Which of 8 crystals with the zinc-blende structure has an effective hole mass of 0.179 mₑ within 0.010 mₑ? Candidates are calculated one after the other with PW91 in FLEUR. The crystal structures had been relaxed with PBEsol before these calculations.

Values of band gap for each candidate, from earlier calculations, are listed below.

| candidate | band gap (eV) |
|---|---|
| InP | 0.612 |
| AlP | 1.603 |
| CdSe | 0.557 |
| GaAs | 0.430 |
| AlSb | 1.234 |
| BN | 4.521 |
| ZnS | 2.190 |
| GaP | 1.583 |

The selection uses a trend from earlier results for crystals with the zinc-blende structure: where the band gap is larger, the effective hole mass is mostly larger.

For BN, the first candidate, the calculated effective hole mass is 0.524 mₑ.

Too high. Moving to a smaller band gap, the next run is GaP (band gap 1.583 eV), with a result of 0.210 mₑ.

A linear estimate from the last two results gives a band gap of roughly 1.293 eV. The closest remaining candidate is AlSb (1.234 eV), with a result of 0.179 mₑ.

The crystal therefore matches the target, and no further candidates are needed.